### Finding the share of Se replaced by S that gives Bi4TeSe5 (C2/m) a chosen lattice parameter c

This section looks for the share of Se replaced by S that gives Bi4TeSe5 (C2/m) a lattice parameter c of 7.150 Å, allowing a tolerance of 0.010 Å. The calculations were carried out with PBE+D3(BJ) in VASP 6.6.1. Only a fixed set of settings was available for the calculations, namely 0, 40, 60, 80 and 100 %, so the answer has to be one of these.

I started at 80 %, which gives 7.078 Å.

This is too low. One result is not enough to tell which way to move, so a second run was done at 40 %, and it gives 7.148 Å.

As this falls within the tolerance, no further runs were needed.